Share of Te replaced by Se required for a target mean nearest-neighbour distance in AlAgTe2 (I-42d)

At which share of Te replaced by Se does AlAgTe2 (I-42d) have a mean nearest-neighbour distance of 2.45 Å, within 0.01 Å? This is determined with PET-MAD-S 1.6+D3(BJ) calculations in UPET. Permitted settings for the runs are 0, 50, 75 and 100 %. Intermediate values are not available.

A first calculation at 0 % yields 2.66 Å. The first run already used a setting at the end of the range, and its value came out too high. That leaves only the settings on one side of it, so the next run uses 75 %. It gives 2.48 Å.

The last step went the right way but not far enough. The next run, at 100 %, gives 2.45 Å. The target is met within the tolerance, which ends the search.